We calculate the mean nearest-neighbour distance of 12 crystals that contain gallium one by one with PBE+D3(BJ) in VASP until one reaches 2.76 Å within 0.04 Å. For all candidates, the mean atomic mass is known in advance, as the following table shows.

```
candidate,structure,mean atomic mass (u)
GaSb3Te6,Cm,120.1
GaInTe2,P3m1,109.9
Ga6In2Te3Se5,P3m1,89.1
GaInSe2,Cm,85.6
GaPTe2S2,C2,70.0
Al2GaBN4,Cm,23.8
GaIn3S4,Cm,67.8
Ga3AlN4,Imm2,36.5
AlGa2B3As6,P3m1,54.0
GaIn3S6,R3,60.7
Ga2Te3,R-3m,104.4
Ga2In2Se3S,P3m1,79.8
```

Among crystals that contain gallium, a higher mean atomic mass mostly goes with a larger mean nearest-neighbour distance, according to earlier results. The search uses this to pick the next candidate. The search starts at GaIn3S6, whose mean nearest-neighbour distance is 2.49 Å. This is too low, so we turn to a crystal with a higher mean atomic mass: GaInSe2, with 85.6 u, which gives 2.54 Å. The result is too low. A higher mean atomic mass points to Ga2Te3, with 104.4 u, and the calculation gives 2.79 Å. With this value within the tolerance, the search has found its crystal after three runs.